**Finding the pressure at which AuBiSe2 (P3m1) reaches a chosen volume per atom**

Calculations with PBEsol in GPAW are used to find out which pressure brings the volume per atom of AuBiSe2 (P3m1) to 25.315 Å³, to within 0.400 Å³. It should be kept in mind that runs are possible only at 0, 2, 4 and 8 GPa.

The value at 0 GPa, the first setting tried, is 28.697 Å³. The current result is too high. From physics it is known that pressure lowers the volume per atom. Following this, the next run used 2 GPa and gave 26.909 Å³. Drawing a straight line through the last two results puts the target at about 3.8 GPa. The closest available setting is 4 GPa, and there the value is 25.504 Å³. This result is close enough to the target of 25.315 Å³, and the search stops after three runs.

To make the steps easier to follow, every run described above is listed in the table below in the order it was made.

| pressure (GPa) | volume per atom (Å³) |
|---|---|
| 0 | 28.697 |
| 2 | 26.909 |
| 4 | 25.504 |